Among 15 crystals that contain selenium, we look for a Debye temperature of 314.6 K, allowing a tolerance of 10.0 K. The Debye temperature is computed with MACE-MPA-0 in MACE, one candidate at a time.

Values of the mean nearest-neighbour distance are already available for all candidates from earlier calculations and are summarized in the following table.

```
candidate            mean nearest-neighbour distance (Å)
Ca4SeCI2 (C2/m)                                   2.7749
Ge2SnTeSe2 (P3m1)                                 2.7928
AlGaSe3 (R3c)                                     2.5161
CuPSe (Pnma)                                      2.2454
VCr2AlSe6 (R3)                                    2.5327
CrCoTeSe (P3m1)                                   2.5987
Ca4SeS3O12 (Pm)                                   1.7526
NaLiAl2Se4 (C222_1)                               2.4717
Cs4SeS (R-3m)                                     3.5909
Zn6Te5Se (P31m)                                   2.6058
K4SeS4 (P-43m)                                    2.7552
Sr2YInSe5 (Cmc2_1)                                2.8022
Li5TaSe5 (C2/m)                                   2.5749
Zn3Be3Te4Se2 (P1)                                 2.4109
Fe2GeSeS2 (Pc)                                    2.2353
```

In crystals that contain selenium, as earlier results show, those with a larger mean nearest-neighbour distance mostly have a lower Debye temperature. The search is directed accordingly.

1. Starting with Ge2SnTeSe2, we obtain a Debye temperature of 170.2 K.
2. The result lies below the target. Moving to a smaller mean nearest-neighbour distance, we calculate Fe2GeSeS2 (mean nearest-neighbour distance 2.2353 Å) and find 505.4 K.
3. A linear estimate from the last two results places the target near a mean nearest-neighbour distance of 2.5526 Å. The closest remaining candidate is VCr2AlSe6 (2.5327 Å), which yields 315.3 K.

This crystal is therefore the one that was sought, and the search ends after three runs.